### Finding a crystal of the right maximum zone-centre phonon frequency without LO shift among crystals that contain aluminium

We search 8 crystals that contain aluminium for a maximum zone-centre phonon frequency without LO shift of 707.58 cm⁻¹, within 10.00 cm⁻¹, calculating one candidate at a time with PBEsol in VASP 6.6.1.

The table below gives the mean atomic mass of each candidate, which is already known.

| candidate | structure | mean atomic mass (u) |
|---|---|---|
| LaAlInN3 | P3m1 | 53.79 |
| MgAl2 | cubic Laves | 26.09 |
| YSc2AlN4 | Pm | 32.73 |
| AlGaO3 | R-3c | 28.94 |
| Al2GaInP4 | I-42m | 45.30 |
| Ga3AlN4 | I-42m | 36.52 |
| Al2GaB3N6 | P3m1 | 20.01 |
| AlIn2As2P | Cm | 72.91 |

To decide which candidate to try, we rely on earlier results for crystals that contain aluminium, in which those with a higher mean atomic mass mostly have a lower maximum zone-centre phonon frequency without LO shift.

1. The first candidate is LaAlInN3, whose maximum zone-centre phonon frequency without LO shift comes out at 575.26 cm⁻¹.
2. The value is too low. A lower mean atomic mass should help, so we take Al2GaInP4, whose mean atomic mass is 45.30 u, and obtain 422.48 cm⁻¹.
3. With Al2GaInP4, the value moved away from the target instead of towards it, which shows that the mean atomic mass is not the only factor. We continue the search. Since the result is below the target, we turn to a crystal with a lower mean atomic mass, namely AlGaO3 (28.94 u). It gives 710.84 cm⁻¹.

This is the crystal we were looking for, so the search ends here after three runs.